## The volume per atom of LuScTa2O8 (P2) as a function of biaxial strain in the (001) plane

The task is to find the biaxial strain in the (001) plane that brings the volume per atom of LuScTa2O8 (P2) to 11.885 Å³ within 0.020 Å³. To this end, calculations were performed with PBE in CP2K. The runs are restricted to -2.25, -1.5, -0.75 and 0 %, and no other settings are available.

The initial run was made at 0 % and produced 12.222 Å³. Because stretching a crystal usually gives it more volume, a value that is too high indicates which side of the range to pursue. The run at -1.5 % was chosen on that basis and yields 12.004 Å³. A straight line through the last two runs reaches the target at about -2.32 %. The nearest available setting is -2.25 %, which gave 11.890 Å³. The search is therefore complete, having required three runs in total.